Among 9 crystals of space group P4/mmm, a crystal is sought whose elastic constant C33 equals 40.99 GPa, within 8.00 GPa. Each candidate is calculated in turn with PBE in VASP.

Known from earlier calculations, the mean nearest-neighbour distance of the candidates is as follows.

| candidate | mean nearest-neighbour distance (Å) |
|---|---|
| TiTaMo2 | 2.77 |
| CuMo | 2.59 |
| Al2CuRu | 2.59 |
| K6IBrO2 | 2.88 |
| NbCu | 2.76 |
| MnAl | 2.61 |
| In3Au | 3.09 |
| Ge2SeS | 2.78 |
| CsTlI2 | 3.83 |

Among crystals of space group P4/mmm, a larger mean nearest-neighbour distance has mostly gone with a lower elastic constant C33 in earlier results. The choice of candidate follows this. First in line is CuMo. Its calculated elastic constant C33 is 247.57 GPa. Since the result exceeds the target, the next candidate is In3Au, with a larger mean nearest-neighbour distance of 3.09 Å. Its result is 45.29 GPa. With this value inside the tolerance, the search is complete after two runs.